### TaNbO5 (Pmc2_1): finding the biaxial strain in the (010) plane that gives the wanted density

For TaNbO5 (Pmc2_1), at which biaxial strain in the (010) plane does the density come to 4.672 g/cm³ within 0.020 g/cm³? This is settled by PBEsol calculations in Quantum ESPRESSO 7.5. Only -1.2, 0, +1.2 and +2.4 % are on offer as run settings.

At 0 % the calculation returns 4.883 g/cm³. Current result too high. Physically, stretching a crystal usually lowers its density. That points towards +2.4 %, which returns 4.663 g/cm³.

Inside the tolerance, so no further runs are needed. Two runs in all. An interpolation between the runs suggests that 4.672 g/cm³ itself would come at roughly +2.30 %.